ZnS (P6_3mc): finding the biaxial strain in the (0001) plane that gives the wanted volume per atom

I wanted the biaxial strain in the (0001) plane at which ZnS (P6_3mc) has a volume per atom of 19.586 Å³, to within 0.030 Å³. To find it, I ran Stillinger-Weber in LAMMPS. I have -2, -1, 0, +1 and +2 % to choose from when setting up runs, and nothing in between.

I started at 0 %, which gives 19.751 Å³. The result so far is too high. Since stretching a crystal usually gives it more volume, I moved to -1 %, which gives 19.586 Å³. The target of 19.586 Å³ is met within the tolerance, and the search stops.